For Hf3W3Sb2 (R32) we set out to find the share of Sb replaced by Bi at which its lattice parameter a reaches 7.5922 Å, within 0.0030 Å, by calculation with PBE in Quantum ESPRESSO 7.5. The calculations could only be carried out at 0, 25, 50, 75 and 100 %, so the answer has to be read from these settings.

The first run, at 0 %, gave 7.5106 Å. After the first run, made at an extreme of the range, came out too low, the direction of the search was fixed, and the following run at 50 % produced 7.5607 Å. Following a straight line through the previous two results, we expected to meet the target at about 81 %. The closest available setting, 75 %, gave 7.5873 Å. The direction was right but the step was too small, so the following run went further, to 100 %, where we found 7.6003 Å. With the neighbouring settings 75 % and 100 % bracketing the target of 7.5922 Å but neither result within the tolerance, the search concluded without success. Of the two, 75 % came nearest, at 7.5873 Å. Linear interpolation between them gives an estimate of about 84 %.